## Finding the share of Ni replaced by Pt that gives Al6Co2Ni3Cu (Pmm2) a chosen formation energy

For Al6Co2Ni3Cu (Pmm2), we look for the share of Ni replaced by Pt at which the formation energy comes to −0.56 eV/atom, within 0.01 eV/atom. Each run is a calculation with PET-OMat-S in UPET. Calculations are available only at the following settings: 0, 33.3, 66.7 and 100 %.

Our starting point is 66.7 %, which gives −0.66 eV/atom.

The result is too low, but one run says nothing about the direction. A second run at 0 % gives −0.57 eV/atom. The search therefore ends after two runs, since the result is within the tolerance.